Among 12 crystals of space group Pm-3, the task is to find one with a density of 18.1 g/cm³, within 0.1 g/cm³. Candidates were run with PBEsol in GPAW, one by one. We already know the mean atomic mass for all candidates, as shown below.

\begin{tabular}{lr}
\hline
candidate & mean atomic mass (u) \\
\hline
MgNb6In & 87.1 \\
Nb6AlGa & 81.8 \\
Nb6AlSb & 88.3 \\
V6SiGe & 50.8 \\
Ti6ZnNi & 51.4 \\
Ti6CuIr & 67.9 \\
Nb6InCd & 98.1 \\
Cr6AlGa & 51.1 \\
Ti6AgIr & 73.4 \\
Zr6ZnNi & 83.9 \\
W7Mo & 172.9 \\
Zr6ZnCu & 84.5 \\
\hline
\end{tabular}

Within crystals of space group Pm-3, the mean atomic mass and the density have mostly risen together in earlier results: a higher mean atomic mass, a higher density. That helps decide where to look.

1. Starting with Ti6ZnNi, the calculated density is 5.7 g/cm³.
2. Too low, so we looked for a higher mean atomic mass. The choice is W7Mo, whose mean atomic mass is 172.9 u, and the result is 18.1 g/cm³.

So this is the crystal we were after, and no further candidates need checking.